One at a time, 13 crystals that contain hafnium are examined with PBEsol in VASP to find a crystal whose elastic constant C44 comes to 155.16 GPa, within 7.00 GPa. The table below lists the candidates together with their volume per atom, as obtained in earlier calculations.

```
candidate          structure  volume per atom (Å³)
Hf2Al3Ir                R-3m                16.395
Sr3HfTi2O9             P-3m1                12.438
BaCaHf2O6             P4/mmm                13.872
HfTaC2                P4/nmm                11.533
Mg2HfTiO6                 R3                10.756
HfCrC2                P4/mmm                10.506
BaHf2PbO6             P4/mmm                14.100
HfBN2Cl                I-4m2                13.231
HfTiCN                  P3m1                10.770
Mg2HfSnO6                 R3                11.351
SrHfSe3     cubic perovskite                27.240
HfTaNbC3                I4mm                11.346
ZrHfS4                 I-4m2                22.743
```

In crystals that contain hafnium, as earlier calculations show, a larger volume per atom mostly coincides with a lower elastic constant C44. The search takes this tendency as its guide.

Calculated first, Mg2HfSnO6 has an elastic constant C44 of 98.45 GPa.

With the value below the target, HfCrC2 is chosen for its smaller volume per atom of 10.506 Å³. Its result is 154.00 GPa.

This is the crystal the search was meant to find, and it took two runs to reach it.